There are 10 films that contain tungsten to choose from, and the goal is a surface energy of 1.15 J/m² within 0.10 J/m². Candidates are calculated in turn with r2SCAN+rVV10 in the unnamed plane-wave code.

The table lists the mean nearest-neighbour distance for each candidate, as obtained in earlier calculations.

```
candidate,crystal structure,film,mean nearest-neighbour distance (Å)
WO3(100),P4/ncc,7.9 Å,1.76
TaWC(11-20),P3m1,7.7 Å,2.10
NbWMo2(010),Cmm2,4.5 Å,2.56
Ta3WMo2(110),P4/mmm,9.0 Å,2.73
TaWMo(100),I4mm,9.5 Å,2.66
SrW2O6(010),C2/m,8.8 Å,1.92
AlWO4(110),C2/m,9.7 Å,1.85
RuWN(100),P4/nmm,7.0 Å,2.18
WMoN2(11-20),P3m1,5.8 Å,1.96
WSiC2(11-20),P3m1,4.6 Å,1.87
```

Earlier results for films that contain tungsten show that those with a larger mean nearest-neighbour distance mostly have a higher surface energy. That guides the choice of the next candidate.

First up is Ta3WMo2(110). Its surface energy comes out at 3.27 J/m². The last result lies above the target. Going to a smaller mean nearest-neighbour distance, the choice is WMoN2(11-20) with 1.96 Å, giving 1.65 J/m². To bring the value down, the next candidate has a smaller mean nearest-neighbour distance: WO3(100) (1.76 Å). The result is 1.12 J/m². With this result inside the tolerance, the search is complete after three runs.